For Ti3Nb2V2N7 (R3m), the question is which biaxial strain in the (0001) plane gives a density of 6.39 g/cm³, within 0.01 g/cm³. Calculations with PET-MAD-S 1.6, run in UPET, are used to answer it. Calculations are available only at the following settings: 0, +0.75, +1.5 and +2.25 %.

The search starts at 0 %, and the value there is 6.53 g/cm³. The value so far is too high. Since stretching a crystal usually lowers its density, the next setting to try is +0.75 %, which gives 6.48 g/cm³.

Drawing a straight line through the last two points gives about +2.10 % for the target. The nearest setting we can use is +2.25 %. It gives 6.39 g/cm³. The value is within the tolerance, which completes the search after three runs.

Each run mentioned above appears in the table below, listed in the order of execution.

| strain (%) | density (g/cm³) |
|---|---|
| 0 | 6.53 |
| 0.75 | 6.48 |
| 2.25 | 6.39 |